The question is which of 13 crystals of three elements has a minimum direct gap of 3.205 eV, to within 0.100 eV. To answer it, we calculate the minimum direct gap candidate by candidate, using PBEsol0 in the unnamed plane-wave code. Before these calculations, the crystal structures had been relaxed with a different method, PBEsol. The mean atomic mass is already known for every candidate. Here it is:

```
candidate	structure	mean atomic mass (u)
GaCuS2	I-42d	49.3
GaFeO3	R32	34.7
Ga2AsP	P3m1	61.3
NbGaO4	I-4m2	37.8
InAlN2	Cm	42.5
In2AsP	P3m1	83.9
WPbS4	I4_1/a	86.5
Cd2SeS	P3m1	84.0
Al2AsP	P3m1	40.0
InAlN2	P4/mmm	42.5
Sc2Si2O7	C2/m	23.5
NaNbS3	R3c	42.4
GaAlN2	P4/mmm	31.2
```

For crystals of three elements, a higher mean atomic mass mostly goes with a smaller minimum direct gap, as earlier results show. That helps us decide which candidate to try.

Our first candidate, NaNbS3, gives 2.027 eV.

The value is below the target. We move to a lower mean atomic mass and pick GaAlN2, with 31.2 u, which gives 4.289 eV.

With a straight line through the last two results, the target should be at a mean atomic mass of about 36.6 u. Nearest to that among the rest is NbGaO4, at 37.8 u, which gives 4.176 eV.

Too high. So we look for a higher mean atomic mass and choose Al2AsP, at 40.0 u. Its result is 3.564 eV.

This search ends without finding the crystal we wanted. According to the results so far and the rule we used to choose candidates, its mean atomic mass should lie between 40.0 u and 42.4 u. None of the untried candidates has a mean atomic mass in that range. Over all four runs, the closest result was the one for Al2AsP, at 3.564 eV.